### The maximum zone-centre phonon frequency without LO shift of crystals of two elements: a search for a target value

We have 10 crystals of two elements. We want one with a maximum zone-centre phonon frequency without LO shift of 1079.57 cm⁻¹, give or take 10.00 cm⁻¹. Each candidate is calculated in turn, using r2SCAN in VASP. The table below lists the mean nearest-neighbour distance for each candidate. These values come from earlier calculations.

\begin{tabular}{lrr}
\hline
candidate & structure & mean nearest-neighbour distance (Å) \\
\hline
AgO & P4\_2/mmc & 2.1308 \\
InGe & zinc blende & 2.6600 \\
SrPt2 & cubic Laves & 2.9269 \\
WO3 & P4/ncc & 1.8297 \\
Mg2Ge & P4/nmm & 2.6968 \\
In2Si & antifluorite & 2.9061 \\
InAs & zinc blende & 2.6456 \\
BaAl2 & cubic Laves & 3.1776 \\
ZrN & zinc blende & 2.1483 \\
In2Ni & antifluorite & 2.6715 \\
\hline
\end{tabular}

Among crystals of two elements, a larger mean nearest-neighbour distance mostly goes with a lower maximum zone-centre phonon frequency without LO shift. This guides our choice.

We begin with ZrN. Its calculated maximum zone-centre phonon frequency without LO shift is 475.24 cm⁻¹. Since the value is too low, a crystal with a smaller mean nearest-neighbour distance is chosen next. This is WO3, with 1.8297 Å, and it gives 1077.61 cm⁻¹. We have found the crystal we were looking for. The search is over.